## On the biaxial strain in the (001) plane required for a prescribed density of ZrO2 (P4_2/mnm)

Using GPAW 26.7.0 at the PBE level, we search for the biaxial strain in the (001) plane at which the density of ZrO2 (P4_2/mnm) equals 5.41 g/cm³ within 0.01 g/cm³. The available runs are restricted to settings of -2.25, -1.5, -0.75 and 0 %.

We begin at 0 %, which gives 5.26 g/cm³.
The value obtained so far is too low. Since stretching a crystal usually lowers its density, the next run used -0.75 %, which gave 5.31 g/cm³.
A linear estimate based on the last two runs places the target near -2.25 %. The closest available setting is -2.25 %, which yields 5.42 g/cm³.
The result agrees with the target of 5.41 g/cm³ within the tolerance, which concludes the search.